**Search among crystals of three elements by mean nearest-neighbour distance**

Which of 11 crystals of three elements has a mean nearest-neighbour distance of 2.19 Å, within 0.02 Å? The mean nearest-neighbour distance is calculated for one candidate at a time with PET-OMat-S in UPET 0.3.1.

Known values of mean atomic mass for all candidates:

```
candidate,structure,mean atomic mass (u)
ScAlN2,Pmmn,24.99
KNbH3,cubic perovskite,27.01
TiNbC2,P4/nmm,41.20
SrRhAs,P6_3/mmc,88.48
PdPt3Si4,Cm,100.50
Fe2SiSn,P-6m2,64.62
Si6SnPb,R3m,61.80
MnAuSn,half-Heusler,123.54
SiGeSn3,Pm,91.37
SrLi2Si2,I4/mmm,31.53
EuAl2In2,Imm2,87.11
```

Guiding the choice is a trend seen in earlier results for crystals of three elements: a higher mean atomic mass mostly goes with a larger mean nearest-neighbour distance.

The search begins with Si6SnPb, which gives 2.46 Å. This is too high, so a crystal with a lower mean atomic mass comes next: KNbH3, whose mean atomic mass is 27.01 u. It gives 2.20 Å. Since the result falls within the tolerance of the target, this crystal is the answer and the search ends.